At what biaxial strain in the (001) plane does the strain normal to the plane of HfO2 (P4_2/nmc) equal -0.579 % to within 0.070 %? This is determined by PBE calculations in GPAW 26.7.0. Runs can be performed at -1.6, -0.8, +0.8 and +1.6 %, and at no other setting.

Starting at -1.6 %, the result is 0.749 %. The setting +0.8 % is chosen next, since the value so far is too high and a crystal that is stretched in a plane usually gets thinner across it. The calculation at +0.8 % gives -0.311 %. Assuming a straight line through the last two results, the target lies near +1.41 %. The run is made at the closest available setting, +1.6 %, and gives -0.592 %. The deviation from -0.579 % is within the tolerance. The search is complete after three runs.